The question is at which biaxial strain in the (001) plane the maximum zone-centre phonon frequency without LO shift of GaAs (zinc blende) comes to 318.58 cm⁻¹, within 0.60 cm⁻¹. It is settled by bond-order calculations run in LAMMPS 22 Jul 2025. Possible settings: -3, -2, -1 and 0 % only.

Run one is at 0 % and gives 305.46 cm⁻¹. −1 % comes next, because the first run, made at an extreme setting, gave too low a value and left settings on one side only. Result: 309.72 cm⁻¹. A linear estimate from the last two runs points to about −3.1 %. The closest available setting, −3 %, gives 318.28 cm⁻¹. Target reached within the tolerance after three runs, so no further runs are needed.